**A target minimum direct gap and where to find it among crystals that contain aluminium**

Here 11 crystals that contain aluminium are checked one at a time for a minimum direct gap of 1.913 eV, to within 0.100 eV, using mBJ in VASP. The crystal structures were relaxed beforehand with PBE. The mean atomic mass of every candidate is already known and listed below.

```
candidate    structure  mean atomic mass (u)
Al2O3              R-3                    20
AlIn3O6             R3                    47
Y2ScAlO6        P4/mmm                    35
Al2SiGeO7           Cm                    24
Al6GaBAs8        P-42m                    53
AlGa6Sb2As5         Cm                    76
TaAlO4            Cmmm                    45
La2ScAlO6       P4/mmm                    45
KHf2AlS5O         Amm2                    60
TaAlO4            Pbcn                    45
ScAlN2            P3m1                    25
```

In earlier results for crystals that contain aluminium, the minimum direct gap was mostly smaller where the mean atomic mass was higher. This helps decide which candidate to try.

1. Candidate one is AlIn3O6, which gives 3.468 eV.
2. That is too high, so next is a crystal with a higher mean atomic mass. This is KHf2AlS5O, at 60 u, and it gives 2.088 eV.
3. Since the result is too high, we turn to AlGa6Sb2As5, which has a higher mean atomic mass (76 u). It gives 0.768 eV.

After three runs, nothing fits. Judging from the results and the search rule, the mean atomic mass we need should lie between 60 u and 76 u, and no candidate left to try has a value there. Nearest was KHf2AlS5O, with 2.088 eV.